The task was to find which of 9 crystals that contain titanium had a longitudinal speed of sound of 7.279 km/s, within 0.100 km/s. The longitudinal speed of sound was calculated with MACE-MPA-0 in MACE 0.3.16 for one candidate at a time. Before the search, the mean atomic mass of every candidate was already known. The values are listed here.

| candidate | structure | mean atomic mass (u) |
|---|---|---|
| TiSiO4 | Pmn2_1 | 23 |
| Ba4ZrHf2TiO12 | P4/mmm | 62 |
| HfTiCd2O6 | R3 | 55 |
| Ti7CrCN3 | C2 | 37 |
| TiTaWN3 | P-6 | 76 |
| ZrHf4Ti3O4 | Cm | 84 |
| HfTi2TaO8 | Imm2 | 49 |
| TiInO3 | cubic perovskite | 42 |
| Ti3Co2NiSi3 | Amm2 | 45 |

The choice of the next candidate followed earlier results for crystals that contain titanium, in which a higher mean atomic mass was mostly accompanied by a lower longitudinal speed of sound.

First, HfTiCd2O6 was calculated, giving a longitudinal speed of sound of 4.886 km/s.

The result was below the target, and we moved to a lower mean atomic mass with Ti7CrCN3 (37 u), which gave 7.663 km/s.

A straight line through the last two results put the target at a mean atomic mass of about 39 u. Of the candidates left, TiInO3 came nearest, at 42 u, and it gave 7.333 km/s.

That result matched 7.279 km/s within the tolerance, so the search stopped after three runs.